Calculations with PBE in CP2K are used to determine the thickness of a film with (0001) faces at which the mean nearest-neighbour distance of SiO2 (P3_221) equals 1.598 Å, within 0.001 Å. Only a limited set of settings is available for the calculations, namely 5.5, 7.3, 9.1 and 10.9 Å.

The search is begun at 5.5 Å, where 1.581 Å is found.
The first run is made at an extreme setting and yields a value that is too low. The remaining settings all lie on one side of it, so 7.3 Å is chosen next. The result is 1.591 Å.
Since the last step did not go far enough, 9.1 Å is tried next, in the same direction. The result is 1.598 Å.
The result agrees with the target within the tolerance, so the search is stopped after three runs.

The table below lists the runs described above, in the order in which they were performed.

```
thickness (Å)  mean nearest-neighbour distance (Å)
5.5                                          1.581
7.3                                          1.591
9.1                                          1.598
```